At which strain along [110] under uniaxial stress does the mean nearest-neighbour distance of SrTi2PbO6 (P4mm) come to 2.0446 Å, within 0.0030 Å? Calculations with PBE in Quantum ESPRESSO answer this. Runs are available only at the following settings: -3, -1.5, 0, +1.5 and +3 %.

At 0 %, the starting point, the result is 2.0389 Å. So far the result is too low. It is known that stretching a crystal usually moves its atoms apart, which points the search toward +3 %. That run gives 2.0618 Å.

The target sits between what 0 % and +3 % give, so the run at +1.5 % comes next and yields 2.0516 Å. The search ends without a match. Settings 0 % and +1.5 % are neighbours, and the target of 2.0446 Å falls between their results, yet both miss the tolerance. The nearer one is 0 %, which gives 2.0389 Å. Drawing a straight line between the two results puts 2.0446 Å at roughly +0.7 %.